### Finding the pressure that gives CdCO3 (R-3c) a chosen mean nearest-neighbour distance

For CdCO3 (R-3c), we search for the pressure that gives a mean nearest-neighbour distance of 1.4687 Å within 0.0010 Å. The calculations use PET-OMAD-S in UPET. Calculations are possible at 0, 3, 6 and 12 GPa and at no intermediate or further settings.

Our first run uses 0 GPa and returns 1.4920 Å. The current result is too high. It is known that pressure usually brings the atoms closer together. The search accordingly steps to 6 GPa, where the value becomes 1.4788 Å. A straight line through the two latest results crosses the target near 10.6 GPa. We therefore calculate at 12 GPa, the nearest setting, and get 1.4685 Å. This lies within the tolerance of the target, so the search ends.